We search for the biaxial strain in the (10-10) plane that gives ZrHf7N8 (P-6m2) a volume per atom of 11.912 Å³ within 0.030 Å³. The volume per atom is calculated with MACE-MPA-0 in MACE. Only the settings -2, -1, 0, +1 and +2 % are available for calculation.

Run 1 is at -1 % and gives 11.584 Å³.

The search has so far given a value that is too low. We used the fact that stretching a crystal usually gives it more volume to choose the next setting. That setting is +1 %. The result is 11.902 Å³.

With 11.902 Å³, the run at +1 % meets the target of 11.912 Å³. The search used two runs.